### Search among crystals of space group Pm for a target transverse speed of sound

The question is which of 9 crystals of space group Pm has a transverse speed of sound of 3.037 km/s, within 0.100 km/s. The transverse speed of sound is calculated with PET-MAD-S 1.6 in UPET, one candidate at a time.

Known values of the volume per atom from earlier calculations are listed for all candidates.

```
candidate    volume per atom (Å³)
Hf3Pt4Si                    17.74
ZrHfCN                      12.36
In5AgAu4                    22.07
InCu3Ag2Sn2                 17.89
Al3GaSb4                    29.39
ZrTi3Si4                    15.58
Ge5SnN8                     13.01
ScAl2InN4                   12.64
TaSbO5                      13.71
```

Earlier results cover crystals of space group Pm. Within this group, the transverse speed of sound is mostly lower when the volume per atom is larger. This trend guides the next choice.

Run 1: ZrTi3Si4. Result: 4.490 km/s. The last result is too high. A crystal with a larger volume per atom is next. This is InCu3Ag2Sn2, with a volume per atom of 17.89 Å³. It gives 1.463 km/s. The last two results define a straight line. It reaches the target near a volume per atom of 16.69 Å³. Hf3Pt4Si is the nearest candidate left, at 17.74 Å³. It gives 1.573 km/s. Outcome: no crystal found. Range expected for the volume per atom: 15.58 Å³ to 17.74 Å³. This range follows from the results so far and the search rule. No untried candidate lies within it. Closest result: 4.490 km/s, obtained for ZrTi3Si4. Runs made in total: three runs.